Finding a target volume per atom among crystals of space group P-6m2 that contain silver

We search 11 crystals of space group P-6m2 that contain silver for a volume per atom of 15.53 Å³ within 0.40 Å³, running PBEsol in GPAW for one candidate after another.

The mean atomic mass of each candidate is already known:

| candidate | mean atomic mass (u) |
|---|---|
| AgAu4Sb | 169.59 |
| AgAu4Sn | 169.08 |
| Al2CuAg | 56.34 |
| Zn3Ga2Ag3 | 82.40 |
| In2Ni3Ag | 85.60 |
| InNi3CuAg | 77.05 |
| Ag3Au | 130.15 |
| AgAu2Sn3 | 142.99 |
| Ba2Ag2BiSb | 136.86 |
| Sc2TiAgN4 | 37.71 |
| In3Ag4Au | 121.61 |

For crystals of space group P-6m2 that contain silver, earlier results link a higher mean atomic mass to a larger volume per atom in most cases. This trend guides which candidate is tried next.

The search begins with AgAu2Sn3, whose volume per atom is 22.46 Å³. Since the value is too high, we choose In2Ni3Ag, whose mean atomic mass is lower at 85.60 u. The result is 16.28 Å³. The last two results, on a straight line, reach the target at a mean atomic mass of about 78.64 u. We take InNi3CuAg (77.05 u), the nearest remaining, and get 13.25 Å³. Joining the last two results by a straight line gives a mean atomic mass of about 83.48 u. Zn3Ga2Ag3, with 82.40 u, is nearest among those left and yields 15.58 Å³. With this result, the sought crystal is found and the search is complete.